**Which of the sheets that contain sulfur has the wanted electron affinity**

To find a crystal with an electron affinity of 5.275 eV, within 0.040 eV, among 10 sheets that contain sulfur, we calculate the electron affinity of the candidates one by one, with PBE in GPAW. For the structures themselves we relied on a previous relaxation with PBE+D3(BJ).

The following table lists the band gap for each candidate, taken from earlier calculations.

\begin{tabular}{lrr}
\hline
candidate & form & band gap (eV) \\
\hline
HfSn2S6 & 2 layers & 0.97 \\
PtSnS4 & 3 layers & 1.06 \\
HfTiS4 & 2 layers & 0.31 \\
W2MoS6 & single layer & 1.82 \\
ZrS2 & turned 180°, S over S & 0.83 \\
ZrHf2S6 & 2 layers & 1.07 \\
Hf3TiSe7S & 2 layers & 0.31 \\
Hf3Se2S4 & 2 layers & 0.67 \\
ZrSeS & parallel, Se over Se & 0.41 \\
HfSnS4 & 2 layers & 0.23 \\
\hline
\end{tabular}

In earlier results for sheets that contain sulfur, the band gap and the electron affinity mostly move in opposite directions: a larger band gap tends to come with a smaller electron affinity. This informs which candidate we take. For HfTiS4, the first candidate, the electron affinity is 5.702 eV. That is too high, so we turn to a crystal with a larger band gap: Hf3Se2S4, whose band gap is 0.67 eV. It gives 5.208 eV. That is too low, so we turn to a crystal with a smaller band gap: ZrSeS, whose band gap is 0.41 eV. It gives 5.303 eV. This is the crystal we were looking for, and the search ends here.